**Search among crystals that contain mercury for a given Young's modulus**

Candidates are 9 crystals that contain mercury. Want Young's modulus at 33 GPa, within 2 GPa. MACE-MPA-0 in MACE, one at a time.

Each candidate already has a calculated mean nearest-neighbour distance. The values are below.

```
candidate             mean nearest-neighbour distance (Å)
Mg2CuHg3O6 (C2/m)                                  2.0476
MnHgS2 (Cm)                                        2.4637
Mg3ZnHg2O6 (C2)                                    2.0417
Zn2Hg2SeS3 (R3m)                                   2.4327
Zn4Hg4Te3SeS4 (P3m1)                               2.4824
ZrHgB2O6 (R-3)                                     1.5659
Hg3P2 (Pn-3m)                                      2.7501
ZnHgS2 (P3m1)                                      2.4153
Mg2GaIn2Hg (Pm)                                    2.9674
```

Among crystals that contain mercury, earlier results link a larger mean nearest-neighbour distance to a lower Young's modulus in most cases. The choice follows this.

1. First candidate: Zn4Hg4Te3SeS4. Young's modulus: 45 GPa.
2. Over target, so larger mean nearest-neighbour distance next. Candidate Hg3P2, mean nearest-neighbour distance 2.7501 Å. Result: 34 GPa.

That matches the target of 33 GPa. This is the crystal we looked for.